# Search over pressure for a target volume per atom of AlPt (P2_13)

The question was at which pressure the volume per atom of AlPt (P2_13) reached 13.983 Å³, within 0.030 Å³. I answered it with calculations using r2SCAN in VASP 6.6.1. The set of settings open to calculation was 0, 2, 4 and 8 GPa, and nothing else.

The starting point was 2 GPa, and the run there gave 14.368 Å³.
The result so far was too high, and pressure lowers the volume per atom. That pointed to 4 GPa as the next setting, which gave 14.237 Å³.
Drawing a straight line through the last two results put the target at roughly 7.9 GPa, so I ran the closest available setting, 8 GPa. It gave 13.995 Å³.
That matched the target of 13.983 Å³ within the tolerance, so I stopped.